For GaInS3 (R3c), the biaxial strain in the (0001) plane is to be found at which the band gap equals 1.818 eV within 0.020 eV. Runs are made with PBE0 in VASP. The crystal structures were relaxed beforehand with r2SCAN. Calculations are available only at the settings -3, -1.5, 0, +1.5 and +3 %.

A first calculation is made at 0 %, with the result 1.962 eV.

Too high a value is obtained, and with one run alone the direction cannot be judged. A second run at -3 % gives 2.074 eV.

From a straight line through the two latest points, the target is expected at about +3.9 %. A run at +3 %, the nearest possible setting, gives 1.610 eV.

The target lies between the results at 0 % and +3 %, so +1.5 % is tried next. It gives 1.812 eV.

The target of 1.818 eV is thus reached within the tolerance, and the search ends here.

Interpolating between the runs, a value of exactly 1.818 eV is expected at about +1.44 %.